# Screening single layers for a target ionisation energy

The question is which of 11 single layers has an ionisation energy of 6.69 eV, within 0.06 eV. The ionisation energy is calculated for one candidate at a time with r2SCAN in the unnamed code. Relaxation of the crystal structures had been done beforehand with PBE+D3(BJ).

Listed below is the band gap of every candidate, as obtained in earlier calculations.

| candidate | band gap (eV) |
|---|---|
| Hf2Se3S | 0.879 |
| TiBr3 | 0.549 |
| TiSnS4 | 0.286 |
| MnS2 | 0.267 |
| NiPS3 | 0.814 |
| PtSe2 | 1.579 |
| HfSe2 | 1.203 |
| V2O5 | 1.912 |
| GeSeS | 0.192 |
| WMoS4 | 1.912 |
| SnS2 | 1.895 |

The choice draws on earlier results for single layers: those with a larger band gap mostly show a higher ionisation energy.

1. For Hf2Se3S, the first candidate, the ionisation energy comes out as 5.93 eV.
2. The value lies below the target, so the search turns to a larger band gap and takes HfSe2, at 1.203 eV. This gives 6.68 eV.

Thus the crystal being looked for is found after two runs.